At what pressure does CdTe (zinc blende) reach a density of 6.28 g/cm³, within 0.04 g/cm³? To find out, I run calculations with LDA in VASP. Runs are possible only at the following settings: 0, 2, 4 and 8 GPa.

Starting at 0 GPa, the calculation gives 6.02 g/cm³. The value so far is too low. Since pressure raises the density, the next run moves to 4 GPa, which gives 6.47 g/cm³.

Linearly, the last two runs point to about 2.3 GPa. The run at 2 GPa, as close as the settings allow, gives 6.26 g/cm³. With this result inside the tolerance, the search is complete after three runs.